# Reaching a chosen minimum direct gap in ScNbO4 (P-4m2) by adjusting the pressure

We determine the pressure at which the minimum direct gap of ScNbO4 (P-4m2) reaches 2.27 eV within 0.01 eV, using PBE calculations in VASP 6.6.1. We considered exclusively the values 0, 4, 8 and 16 GPa.

Starting from 0 GPa, the result is 2.14 eV. With the first run at an extreme setting falling short of the target, the search continues only toward the remaining side. At 4 GPa, the value is 2.18 eV.

Linear estimation from the last two points suggests about 13.0 GPa, so 16 GPa is run next, yielding 2.27 eV. Reaching 2.27 eV at 16 GPa, the calculation meets the target.